### Search over pressure for a target density in Al2AsP (R3m)

At what pressure does the density of Al2AsP (R3m) come to 3.257 g/cm³, within 0.010 g/cm³? To answer this, we carried out GFN1-xTB calculations with tblite 0.8.0. Runs could be performed only at 0, 2, 4 and 8 GPa.

Starting at 0 GPa, we obtain 3.094 g/cm³.

At this point the value is too low. It is known that pressure raises the density. Following this, we chose 4 GPa, which gives 3.256 g/cm³.

That result lies within the tolerance, so the search stops after two runs.